Calculations with VASP at the LAK level are applied to 10 crystals that contain cadmium, one at a time, to find a crystal whose density is 2.49 g/cm³ within 0.10 g/cm³.

Each candidate's mean atomic mass, known from the outset, is collected in the table that follows.

| candidate | structure | mean atomic mass (u) |
|---|---|---|
| K4CdAs2 | R-3m | 60 |
| K4CdSb2 | R-3m | 73 |
| CaCd2As2 | P-3m1 | 83 |
| Zn3CdSeS3 | Amm2 | 60 |
| HfCd | P4/nmm | 145 |
| K4CdP2 | R-3m | 47 |
| Mg3Cd3Se4S2 | Cm | 66 |
| CdMoSiO6 | P312 | 37 |
| CdCl2 | Pnnm | 61 |
| CdHg2S3 | P3m1 | 102 |

Since earlier results for crystals that contain cadmium show that those with a higher mean atomic mass mostly have a higher density, the mean atomic mass of each candidate offered a guide to where its density would lie.

The search starts with K4CdP2, for which the calculation gives 2.17 g/cm³. As the result falls short of the target, the search turns to a crystal with a higher mean atomic mass, namely K4CdAs2 (60 u), and obtains 2.55 g/cm³. As this result meets the target within the tolerance, this crystal is the one being looked for, and the search was complete after two runs.